Which of the crystals that contain tungsten comes closest to the wanted formation energy

The search concerns 11 crystals that contain tungsten. The aim is to find one with a formation energy of -2.718 eV/atom ± 0.090 eV/atom, calculating the candidates one at a time with PBE in VASP. The table gives the known mean atomic mass for every candidate.

| candidate | structure | mean atomic mass (u) |
|---|---|---|
| ReW2MoO12 | P4mm | 53 |
| TiWO5 | I4mm | 45 |
| TaW3O8 | P2/m | 72 |
| TaFe9W2 | R-3m | 88 |
| NbWSe4 | Cmmm | 99 |
| NbW2O8 | Cmmm | 54 |
| Ti3WO8 | C2/m | 38 |
| WMoO4 | Pc | 57 |
| TiWSe5 | I4mm | 90 |
| Sr2CuWO6 | Fm-3m | 52 |
| TaAl7CuW2 | Cm | 73 |

Earlier results for crystals that contain tungsten show that those with a higher mean atomic mass mostly have a higher formation energy. This guides the choice.

For the first candidate, TiWO5, the calculated formation energy is -2.417 eV/atom. The result exceeds the target. The next candidate should have a lower mean atomic mass, and Ti3WO8, at 38 u, is chosen. It yields -2.732 eV/atom. The search is complete. This crystal is the one that was looked for.